**Adjustment of biaxial strain in the (001) plane to set the mean nearest-neighbour distance of ScGeSbTe4 (Cmme)**

Question: at which biaxial strain in the (001) plane does the mean nearest-neighbour distance of ScGeSbTe4 (Cmme) reach 2.967 Å, within 0.002 Å? The answer is obtained from PBE calculations in GPAW 26.7.0. Calculations are available only at -0.8, 0, +0.8 and +1.6 %.

The search begins at +0.8 % with a result of 2.983 Å. The result is too high. The next setting, 0 %, was taken on the side indicated by the fact that stretching a crystal usually moves its atoms apart. It gave 2.968 Å. The deviation from the target 2.967 Å is within the tolerance, so the search stops here.